For 12 crystals of two elements, the task is to find one whose band gap equals 1.998 eV within 0.400 eV, by calculating the band gap of single candidates in the unnamed code with HISS. Prior to these calculations, the structures had been relaxed using r2SCAN+rVV10.

Known values of the mean atomic mass for all candidates are given in the following table.

\begin{tabular}{lr}
\hline
candidate & mean atomic mass (u) \\
\hline
CO2 (P4\_2/mnm) & 14.7 \\
CS2 (Pa-3) & 25.4 \\
PbSe (P4/nmm) & 143.1 \\
VTe2 (CdI2 type) & 102.0 \\
Se2C (Pa-3) & 56.7 \\
CO2 (R-3c) & 14.7 \\
SeO2 (P2\_12\_12\_1) & 37.0 \\
CO2 (Cmce) & 14.7 \\
MoO3 (P2\_1/m) & 36.0 \\
NiO2 (CdI2 type) & 30.2 \\
CO2 (fluorite) & 14.7 \\
PbO (P6\_3mc) & 111.6 \\
\hline
\end{tabular}

In earlier results for crystals of two elements, the mean atomic mass and the band gap mostly move in opposite directions: a higher mean atomic mass goes with a smaller band gap. This trend is used in selecting the next candidate.

Starting with SeO2, a value of 5.474 eV was obtained. Since the value was above the target, PbO (P6_3mc) was tried next, with a higher mean atomic mass of 111.6 u. The result was 2.703 eV. A straight line through the last two results put the target at a mean atomic mass of about 130.6 u. Of the remaining candidates, PbSe came nearest (143.1 u) and gave 0.744 eV. After three runs, the search was concluded. According to the guiding rule and the values computed so far, a suitable crystal would be expected to have a mean atomic mass in the range from 111.6 u to 143.1 u. None of the remaining candidates lies in this range. Of the crystals examined, PbO (P6_3mc) came closest, with 2.703 eV.